## Setting the volume per atom of Si7Ge (R3) through the choice of biaxial strain in the (0001) plane

The aim is the biaxial strain in the (0001) plane that brings the volume per atom of Si7Ge (R3) to 18.417 Å³, within 0.050 Å³. Calculations with PET-OMat-S in UPET 0.3.1 answer this. Calculations are available only at -4.5, -3, -1.5 and 0 %.

A first run at -4.5 % gives 17.705 Å³. As stretching a crystal usually gives it more volume and the result so far is too low, the search moves to -3 %, giving 18.050 Å³. A linear estimate from the last two runs puts the target at about -1.4 %. The nearest setting available is -1.5 %, which gives 18.400 Å³. This is within tolerance of the target, and the search ends.